## Finding a crystal with a chosen formation energy among crystals with the Heusler structure that contain silicon

The target is a formation energy of -0.24 eV/atom, within 0.02 eV/atom, among 11 crystals with the Heusler structure that contain silicon. Calculations with PBEsol in VASP were done for one candidate at a time.

The mean nearest-neighbour distance of each candidate is already known from earlier calculations and is listed in the table below.

| candidate | mean nearest-neighbour distance (Å) |
|---|---|
| Mn2MoSi | 2.4783 |
| Mn2CrSi | 2.3965 |
| RuWSi2 | 2.5753 |
| Ni2OsSi | 2.4764 |
| MgCo2Si | 2.4421 |
| MnRh2Si | 2.5602 |
| Ru2ReSi | 2.6004 |
| MnW2Si | 2.6057 |
| MnAg2Si | 2.7156 |
| V2FeSi | 2.5102 |
| LiCu2Si | 2.4626 |

Among crystals with the Heusler structure that contain silicon, previous results show that the formation energy is mostly higher where the mean nearest-neighbour distance is larger, so the choice was guided by the mean nearest-neighbour distance.

For the first candidate, Ru2ReSi, the formation energy is 0.13 eV/atom.

As this is too high, a crystal with a smaller mean nearest-neighbour distance was needed, and Mn2MoSi, at 2.4783 Å, gives -0.36 eV/atom.

The last two results give a linear estimate of about 2.5082 Å for the mean nearest-neighbour distance. Among those left, V2FeSi comes nearest at 2.5102 Å, and its result is -0.30 eV/atom.

A linear estimate based on the last two results suggests a mean nearest-neighbour distance of about 2.5421 Å. Of the remaining crystals, MnRh2Si (2.5602 Å) lies nearest to this, and its result is -0.58 eV/atom.

Contrary to the rule of thumb, MnRh2Si is further from the target, so other factors besides the mean nearest-neighbour distance must play a part. The search continues. Since the result is too low, I moved to RuWSi2, whose mean nearest-neighbour distance is larger at 2.5753 Å, and this gives -0.23 eV/atom.

This is within the tolerance, so this crystal is the one that was being looked for.